We seek a crystal among 12 crystals of space group R3m that contain selenium with a density of 5.758 g/cm³, within 0.060 g/cm³. The density is computed for one candidate at a time. The calculations use PBE+D3(BJ) in Quantum ESPRESSO. The mean atomic mass is known for all candidates. The table gives it.

| candidate | mean atomic mass (u) |
|---|---|
| GaAgSeS | 72.2 |
| ZnCdSe2 | 83.9 |
| Ga4TeSe2S | 74.6 |
| ZnHgTeSe | 118.1 |
| Sb2Te2Se | 115.5 |
| BiSb3Te3Se3 | 119.4 |
| ZnCd2HgSe2S2 | 89.1 |
| GaBiTeSe2 | 112.8 |
| Cd2TeSe | 107.8 |
| Bi2Sb2Se3S3 | 99.5 |
| AlTlTeSe | 109.5 |
| ZnSnSe2 | 85.5 |

The choice rests on earlier results for crystals of space group R3m that contain selenium. There, a higher mean atomic mass mostly comes with a higher density.

ZnSnSe2 is calculated first. Its density is 5.292 g/cm³. Too low. The next candidate needs a higher mean atomic mass. We take Bi2Sb2Se3S3, at 99.5 u. The result is 6.392 g/cm³. A straight line through the last two results puts the target at a mean atomic mass of about 91.4 u. Among those left, ZnCd2HgSe2S2 comes nearest, at 89.1 u. It gives 5.800 g/cm³. This matches the target of 5.758 g/cm³. The crystal sought is found after three runs.